# Solving for the biaxial strain in the (001) plane at which SiGe (I-4m2) reaches a target mean nearest-neighbour distance

Task: find the biaxial strain in the (001) plane that brings the mean nearest-neighbour distance of SiGe (I-4m2) to 2.373 Å. The result may deviate by 0.001 Å. We compute with PBEsol in GPAW 26.7.0. Only the following settings can be computed: -2.4, -1.6, -0.8 and 0 %.

We start at 0 %. The result is 2.396 Å. The value so far is too high. We know that stretching a crystal usually moves its atoms apart. The next setting is therefore -0.8 %. It gives 2.388 Å. From the last two runs, a straight line gives about -2.30 %. We take -2.4 %, the nearest setting. It returns 2.373 Å. The target of 2.373 Å is met within the tolerance. The search stops here.